**Search among germanium-doped crystals for a target substitution energy**

Runs with LDA in the unnamed code are used to find a crystal with a substitution energy of 3.066 eV, within 0.060 eV. There are 11 germanium-doped crystals to choose from, and they are calculated one at a time.

The change in volume per atom of each candidate is known from earlier calculations. The table lists these values.

```
candidate,crystal structure,defect,change in volume (%)
InGaZnO4,R3m,"Ge-doped, cell of 28 atoms",1.2
InPS4,I-4,"Ge-doped, cell of 30 atoms",0.3
Cd2SnO4,Pbam,"Ge-doped, cell of 28 atoms",-2.3
SiC,P6_3mc,"Ge-doped, cell of 32 atoms",0.9
GaInSbAs,R3m,"Ge-doped, cell of 28 atoms",0.9
Sc2InN3,P-3m1,"Ge-doped, +3% biaxial strain in the (0001) plane, cell of 24 atoms",-0.6
Ta2Si,Ibam,"Ge-doped, −1% biaxial strain in the (100) plane, cell of 24 atoms",0.3
Al4CuPt,R-3m,"Ge-doped, cell of 24 atoms",0.1
YIr2Si2,I4/mmm,"Ge-doped, cell of 25 atoms",0.7
Ti2Ga,P6_3/mmc,"Ge-doped, cell of 36 atoms",-0.2
Al3GaO6,R3,"Ge-doped, cell of 40 atoms",1.2
```

For germanium-doped crystals, earlier results link change in volume per atom and substitution energy. A higher value of one mostly comes with a higher value of the other. The choice of candidates follows this.

The first run is for Ge-doped Sc2InN3. It gives 1.321 eV. This is below the target. The next crystal is Ge-doped Al3GaO6, whose change in volume per atom of 1.2 % is larger. It gives 3.037 eV. This value is close enough to the target. No further crystal is checked.